The question is at which pressure the volume per atom of CoPd3 (P4/mmm) reaches 13.000 Å³, within 0.060 Å³. Calculations with EAM in LAMMPS are used to answer it. The accessible settings are limited to 0, 4, 8 and 16 GPa.

At 0 GPa, the first calculation gives 14.166 Å³. So far the value is too high. The relevant fact is that pressure lowers the volume per atom. Accordingly, 4 GPa is tried next. Its result is 13.844 Å³.

Drawing a straight line through the two latest points places the target near 14.5 GPa. The run is made at 16 GPa, the nearest available setting, and gives 12.988 Å³. The target of 13.000 Å³ is thus met within the tolerance. The search ends after three runs.

All runs discussed so far are collected in the following table, in the order of their execution.

```
pressure (GPa)  volume per atom (Å³)
0                             14.166
4                             13.844
16                            12.988
```